Sought is the one among 10 films that contain arsenic whose ionisation energy equals 5.687 eV within 0.030 eV. Each candidate is calculated in turn with HSE06@PBE using GPAW. All calculations use structures relaxed beforehand with PBE. The table below lists the band gap of each candidate, taken from earlier calculations.

\begin{tabular}{lrrr}
\hline
candidate & crystal structure & film & band gap (eV) \\
\hline
Na2LiGaAs2(110) & Cmce & 13.9 Å & 1.307 \\
Al2GaAs3(100) & Imm2 & 4.1 Å & 2.576 \\
AlAs(10-10) & wurtzite & 7.0 Å & 2.336 \\
In3AsP2(11-20) & P3m1 & 4.3 Å & 2.341 \\
GaAlAs2(11-20) & R3m & 6.1 Å & 0.931 \\
Al4GaAs2P3(100) & Imm2 & 5.9 Å & 1.060 \\
Al3Sb2As(11-20) & P3m1 & 8.6 Å & 1.437 \\
PbSbAsO6(11-20) & P312 & 7.8 Å & 3.973 \\
InAs(110) & – & 11 Å, As at the surface & 1.039 \\
Al4SbAsP2(010) & Cm & 8.1 Å & 1.772 \\
\hline
\end{tabular}

Among films that contain arsenic, a larger band gap has mostly gone with a higher ionisation energy in earlier results, and the search uses this as a guide.

For GaAlAs2(11-20), the first candidate, the result is 5.560 eV.

Since the result is too low, the next candidate has a larger band gap. InAs(110), with 1.039 eV, gives 5.167 eV.

Contrary to the rule of thumb, the result for InAs(110) is further from the target. The band gap alone does not settle the matter, and the search proceeds. The next candidate, Al3Sb2As(11-20), has a larger band gap (1.437 eV), as the last result was too low. It gives 5.318 eV.

According to a straight line through the last two results, the target corresponds to a band gap near 2.410 eV. In3AsP2(11-20), whose band gap of 2.341 eV is closest among those left, yields 5.670 eV.

With this crystal found, the search is complete after four runs.